This section reports on a search among 12 point defects in crystals that contain hafnium for one with a change in volume per atom of -2.7 %, with a tolerance of 0.1 %. Each candidate is calculated in turn with PBE+D3(BJ) in VASP 6.6.1.

For each candidate, the distance to the site's neighbours has been determined in earlier calculations. These values are as follows.

```
candidate    crystal structure                      defect  mean distance to neighbours (Å)
Hf2Sn2Se5S3                 Pm  Bi-doped, cell of 24 atoms                           3.1595
HfSnS4                    C2/m                    16.7% Al                           2.4534
ZrHfTiSe6                 P3m1  Sb-doped, cell of 36 atoms                           2.7341
Hf3Te2Se4                P-3m1  As-doped, cell of 36 atoms                           2.6242
ZrHfTe2S2                   Pm                      25% As                           2.6295
Hf3Se2S4                 P-3m1  Sb-doped, cell of 36 atoms                           2.9339
ZrHfSe3S                  P3m1  As-doped, cell of 24 atoms                           2.6571
HfSn3S8                   P2/m                    12.5% As                           2.7850
HfTaW2Se8                P-6m2                     4.17% P                           2.5216
ZrHfTi2S8                 P2/m                    12.5% Cl                           2.6108
ZrHfSeS3                  P3m1  As-doped, cell of 36 atoms                           2.6846
ZrHf2Se4S2                P3m1  Sb-doped, cell of 36 atoms                           2.9126
```

For point defects in crystals that contain hafnium, a larger distance to the site's neighbours has mostly been accompanied by a larger change in volume per atom in earlier results. This relation is used to direct the search.

The first candidate is HfTaW2Se8 with 4.17% P, whose change in volume per atom comes out as -0.9 %.

The last result is too high, so a crystal with a smaller distance to the site's neighbours was taken next: HfSnS4 with 16.7% Al, with a distance to the site's neighbours of 2.4534 Å. It gave -2.7 %.

This crystal meets the requirement, and the search is accordingly closed.